# Finding the shear strain between [001] and [100] at which MgH2 (rutile) reaches a given minimum direct gap

Consider MgH2 (rutile). Calculations with PBEsol in Quantum ESPRESSO are used to find the shear strain between [001] and [100] at which its minimum direct gap equals 4.406 eV, to within 0.010 eV. Runs are available only at 0, +2.25, +4.5 and +6.75 %, and no intermediate settings may be used.

Our first run is made at +2.25 %, and it gives 4.370 eV.
Because the value is too low and one point fixes no direction, we take a second point at +4.5 %, where we find 4.293 eV.
That moved away from the target, so the next run is at 0 %, on the opposite side, and yields 4.402 eV.
The result lies within the tolerance, and the search for 4.406 eV is complete after three runs.

All of the runs described above appear in the following table, kept in their original order.

| strain (%) | minimum direct gap (eV) |
|---|---|
| 2.25 | 4.370 |
| 4.5 | 4.293 |
| 0 | 4.402 |